The question here is which of 12 crystals that contain molybdenum has a mean nearest-neighbour distance of 2.7939 Å, within 0.0300 Å. The mean nearest-neighbour distance is calculated for one candidate at a time with PET-OMat-S in UPET 0.3.1. The mean atomic mass of every candidate is already known and is listed in the table below.

```
candidate          mean atomic mass (u)
NdMo6Te8 (R-3)                      116
ZrHf2MoN4 (P4mm)                     75
NbMo3 (P4/mmm)                       95
TiMoN (P3m1)                         53
VMoC (P3m1)                          53
Ti2Nb3MoN6 (Cm)                      46
HfV2MoO8 (P2)                        42
Na2MoO4 (Cmcm)                       29
MnMo (P4/mmm)                        75
CoNiMo2Si8 (P2/m)                    45
TiTa4Mo5 (P4/mmm)                   125
WMoC2 (P-3m1)                        76
```

In earlier results for crystals that contain molybdenum, crystals whose mean atomic mass is higher mostly have a mean nearest-neighbour distance that is larger, which serves as a guide for the selection.

The first candidate is MnMo, whose mean nearest-neighbour distance comes out as 2.5884 Å. Since the result lies below the target, a crystal with a higher mean atomic mass is taken next: WMoC2, at 76 u, which gives 2.2125 Å. Against the rule of thumb, the result for WMoC2 lies further from the target than before, so the mean atomic mass does not account for everything. The search proceeds. With the last result too low, TiTa4Mo5 is chosen next for its higher mean atomic mass of 125 u. Its calculation gives 2.7841 Å. With this value the crystal meets the requirement, and no further candidates need to be calculated.